Locating the biaxial strain in the (0001) plane that gives SrSb2O6 (P-31m) a chosen band gap

Calculations with PBE+D3(BJ), run in GPAW 26.7.0, are used to find the biaxial strain in the (0001) plane at which SrSb2O6 (P-31m) has a band gap of 2.5 eV to within 0.1 eV. Structures come from an earlier relaxation with PBE. Calculations are restricted to -1.5, 0, +1.5 and +3 %, with no values in between.

A first run at 0 % yields 2.8 eV. This lies above the target, and one point gives no direction. A second run at +1.5 % returns 2.5 eV. That meets the target of 2.5 eV within the tolerance, and the search stops after two runs.